Question: which of 15 films that contain germanium has an ionisation energy of 9.560 eV, within 0.100 eV? We calculate the ionisation energy with HSE06@PBE in GPAW, one candidate at a time. Structure relaxation was done separately, with LDA. Earlier calculations give the band gap for each candidate, as follows.

| candidate | crystal structure | film | band gap (eV) |
|---|---|---|---|
| Ge3N4(0001) | P6_3/m | 7.7 Å | 2.028 |
| SiGeSnN4(010) | P2_1/m | 7.8 Å | 1.257 |
| Cs2GeCl6(111) | Fm-3m | 5.7 Å | 3.803 |
| GeSnTe2(010) | Cm | 4.3 Å | 0.814 |
| MgGeN2(100) | Pna2_1 | 13.7 Å | 2.767 |
| Zn2GeS4(101) | I-42m | 4.7 Å | 3.983 |
| SiGe(001) | Pmma | 22.0 Å, H-capped | 1.234 |
| ZnGeN2(100) | Pna2_1 | 13.5 Å | 2.419 |
| GeSnS2(010) | Cm | 5.8 Å | 0.526 |
| Ge2SiN4(010) | P2_1/m | 7.5 Å | 2.222 |
| SiGeN2O(010) | Cc | 11.2 Å | 3.895 |
| Ge5Te4S(010) | Cm | 8.1 Å | 0.985 |
| GeO2(0001) | P3_121 | 7.5 Å | 4.754 |
| SiGe3(10-10) | P6_3mc | 10.2 Å, H-capped | 1.463 |
| Si2Ge3Sn(010) | Imm2 | 18.0 Å, H-capped | 1.054 |

The choice is guided by earlier results for films that contain germanium, in which a larger band gap mostly meant a higher ionisation energy.

Starting with Ge5Te4S(010), we get an ionisation energy of 4.766 eV.

Too low. So next a crystal with a larger band gap: GeO2(0001), whose band gap is 4.754 eV. It gives 9.555 eV.

This is the crystal that was sought, with a value matching 9.560 eV.